## A search over crystals of space group I-4m2 for a set band gap

This example searches among 10 crystals of space group I-4m2. The goal is a band gap of 4.5 eV, within 0.1 eV. Each run calculates one candidate with TASK in GPAW 26.7.0. Before these calculations, the structures had been relaxed with PBEsol. We start from the mean atomic mass, which is known for all candidates:

```
candidate  mean atomic mass (u)
Si4GeSn                   50.61
ScGa2N3                   37.74
HfSi2PbO8                 47.49
Al2GaP3                   36.10
ZrGeO4                    37.98
Cd2HgTe3                 134.70
Ga3SbP2                   65.48
Al2GaN3                   27.62
Al2GaSb3                  81.49
Al2GaAs3                  58.08
```

To choose, we look at earlier results for crystals of space group I-4m2. There, a smaller band gap mostly goes with a higher mean atomic mass.

1. Start with ScGa2N3. Its band gap is 3.1 eV.
2. Too low. We move to a lower mean atomic mass and choose Al2GaN3 (27.62 u). This gives 4.5 eV.

So this is the crystal we wanted. The search took two runs.